At which share of Zn replaced by Be does the volume per atom of ZnTe (zinc blende) reach 27.5 Å³, within 0.3 Å³? We answer this with r2SCAN+D3(BJ)-ATM calculations in the unnamed code. The setting must come from the list 0, 25, 50, 75 and 100 %, as these are the only values at which a run is possible.

We start the search at 25 %, which gives 26.6 Å³. The result lies below the target. Since a single run does not show the direction, we try 75 % next and obtain 23.7 Å³. A linear estimate from the last two runs places the target near 9 %. We run at 0 %, the closest available setting, and obtain 28.2 Å³. The target 27.5 Å³ falls between the results for 0 % and 25 %, which neighbour each other among the settings. Since neither result lies within the tolerance, the search ends with 0 % as the closest setting, at 28.2 Å³. A straight line between the two results reaches the target near 11 %.